# Which biaxial strain in the (100) plane brings the minimum direct gap of BaSrF4 (P4/mmm) to its target value

Using PBEsol+SOC in FLEUR, we searched for the biaxial strain in the (100) plane that brings the minimum direct gap of BaSrF4 (P4/mmm) to 6.47 eV, with a tolerance of 0.01 eV. Before these calculations, the crystal structures had been relaxed with PBE. The set of settings we were able to run comprises -1, 0, +1 and +2 % and nothing else.

A first run at +1 % yielded 6.40 eV.

Since the value was below the target and one run alone gave no indication of direction, we tried +2 % next and obtained 6.34 eV.

Following a straight line through the previous two results, we expected to meet the target at about -0.2 %. The closest available setting, 0 %, gave 6.46 eV.

This lies within the tolerance, so the search ended here after three runs.